**The elastic constant C13 of crystals of space group I4_1/amd and the choice of a crystal**

Calculations with PET-OMAD-S in UPET are used to find which of 14 crystals of space group I4_1/amd has an elastic constant C13 of 45 GPa, within 4 GPa. They are made for one candidate at a time.

Previous calculations provide the mean nearest-neighbour distance for all candidates. They are shown in the table that follows.

| candidate | mean nearest-neighbour distance (Å) |
|---|---|
| LuAsO4 | 1.82 |
| YTaO4 | 1.92 |
| YVO4 | 1.80 |
| NbAl | 2.76 |
| TiNbC2 | 2.17 |
| SrSi2 | 2.60 |
| AlAg | 2.81 |
| ScPO4 | 1.65 |
| LiInO2 | 2.17 |
| YVS4 | 2.24 |
| Sb2Se | 2.84 |
| CrB | 1.95 |
| YVSe4 | 2.36 |
| WB | 2.10 |

Within crystals of space group I4_1/amd, earlier results show a larger mean nearest-neighbour distance mostly paired with a lower elastic constant C13, and this is what guides the choice here.

The first candidate is YVO4, whose elastic constant C13 comes out as 84 GPa. This is too high, so the next candidate should have a larger mean nearest-neighbour distance: WB, with a mean nearest-neighbour distance of 2.10 Å. It gives 217 GPa. Against expectation, WB ends up further from the target. The mean nearest-neighbour distance is a guide, not a law, and the search continues. To bring the value down, we move to a larger mean nearest-neighbour distance and take Sb2Se, at 2.84 Å. The calculation gives 47 GPa. With this, the crystal that matches the target of 45 GPa has been found.